## Search over biaxial strain in the (001) plane for a target density of Sr2TiRuO6 (I4/m)

This search looks for the biaxial strain in the (001) plane that gives Sr2TiRuO6 (I4/m) a density of 5.53 g/cm³ ± 0.01 g/cm³. The runs are made with MACE-MPA-0 in MACE. Runs are possible only at -0.5, 0, +0.5 and +1 %.

At 0 %, the first calculation gives 5.60 g/cm³. So far the value is too high. It is known that stretching a crystal usually lowers its density. This points to +0.5 % as the next setting. The result is 5.57 g/cm³. Joined by a straight line, the last two runs reach the target at about +1.17 %. So the next run is at +1 %, the nearest setting available. It gives 5.54 g/cm³. The run at +1 % gives 5.54 g/cm³, which meets the target. The search took three runs.